We search for the pressure that brings the mean nearest-neighbour distance of Li2Fe3TeO8 (P6_3mc) to 1.929 Å, allowing 0.002 Å, using PBE in VASP 6.6.1. The setting can take the values 0, 1.5, 3 and 4.5 GPa, and runs at intermediate settings are not possible.

A first run at 0 GPa yields 1.965 Å. The value so far is too high. Since pressure usually brings the atoms closer together, the next run moves to 1.5 GPa. It gives 1.954 Å. From the last two runs, a linear estimate gives 4.9 GPa. At 4.5 GPa, the closest available setting, the result is 1.928 Å. With this, the target is met and the search is complete.